For Mg2SeS (P4/mmm), find the strain along [110] under uniaxial stress that gives a transverse strain of -0.24 %, within 0.03 %. Method r2SCAN, program VASP 6.6.1. Choice of setting is restricted to -1.5, -0.75, +0.75 and +1.5 %.

Run 1, at -1.5 %, gives 0.36 %. Value too high. Because a crystal that is stretched in one direction usually shrinks across it, the search moves to +0.75 %. Result: -0.17 %.

The step went the right way but not far enough. +1.5 % gives -0.33 %. No setting meets the target. The target of -0.24 % lies between the results for +0.75 % and +1.5 %, but neither is within tolerance. Closest is +0.75 %, with -0.17 %. A straight line between the two results reaches the target at about +1.08 %.

All runs above are tabulated here in order of execution.

```
strain (%)	transverse strain (%)
-1.5	0.36
0.75	-0.17
1.5	-0.33
```